Finding a crystal with a chosen mean nearest-neighbour distance among crystals that contain magnesium

The aim is to find which of 12 crystals that contain magnesium has a mean nearest-neighbour distance of 2.7599 Å to within 0.0300 Å. Candidates are taken one at a time and calculated with rev-vdW-DF2 in VASP. Each candidate's mean atomic mass is already available and is shown in the table.

<table>
<tr><th>candidate</th><th>mean atomic mass (u)</th></tr>
<tr><td>Mg2Mn2Te2SeS (P4mm)</td><td>65.6</td></tr>
<tr><td>MgPbSeS (Pm)</td><td>85.6</td></tr>
<tr><td>Mg2ZnCu3O6 (Pm)</td><td>33.4</td></tr>
<tr><td>MgGeN2 (P3m1)</td><td>31.2</td></tr>
<tr><td>MgZn2Sn3O6 (P4mm)</td><td>50.6</td></tr>
<tr><td>MgSnF4 (Pmn2_1)</td><td>36.5</td></tr>
<tr><td>MgCu2O3 (P4mm)</td><td>33.2</td></tr>
<tr><td>MgPbO2 (P4/nmm)</td><td>65.9</td></tr>
<tr><td>MgGe2SnS5 (P3m1)</td><td>49.8</td></tr>
<tr><td>MgRh (CsCl type)</td><td>63.6</td></tr>
<tr><td>MgH2O2 (P-3m1)</td><td>11.7</td></tr>
<tr><td>Mg2ZnSn3O6 (Pm)</td><td>47.2</td></tr>
</table>

Earlier results suggest a useful rule for crystals that contain magnesium: those with a higher mean atomic mass mostly have a larger mean nearest-neighbour distance. The search followed this rule. Our first candidate, MgGe2SnS5, gives a mean nearest-neighbour distance of 2.5405 Å. The result is below the target. We therefore pick MgRh, whose mean atomic mass is higher at 63.6 u, and obtain 2.6842 Å. The next candidate is chosen with a straight line through the last two results, which meets the target at a mean atomic mass of about 70.9 u. This is closest to MgPbO2 (65.9 u), which gives 2.1670 Å. With MgPbO2 the value went the wrong way, contrary to the rule of thumb. This shows that the mean atomic mass alone does not decide the result, and the search goes on. To bring the value up, we take MgPbSeS, which has a higher mean atomic mass (85.6 u). This gives 2.7458 Å. This crystal is the one the search was after. Finding it took four runs in total.